**How the pressure controls the maximum zone-centre phonon frequency without LO shift of TiC (rock salt)**

We want to know the pressure for which the maximum zone-centre phonon frequency without LO shift of TiC (rock salt) comes to 587 cm⁻¹ within 2 cm⁻¹. Calculations with revTPSS, carried out in VASP, will tell us. You are limited to the settings 0, 3, 6 and 9 GPa, and no runs can be made at values in between.

The first calculation, at 3 GPa, yields 566 cm⁻¹.

Because the result is too low and a single run says nothing about the direction, we add a run at 9 GPa. The result is 587 cm⁻¹.

This meets the target of 587 cm⁻¹ within the tolerance, and the search is complete.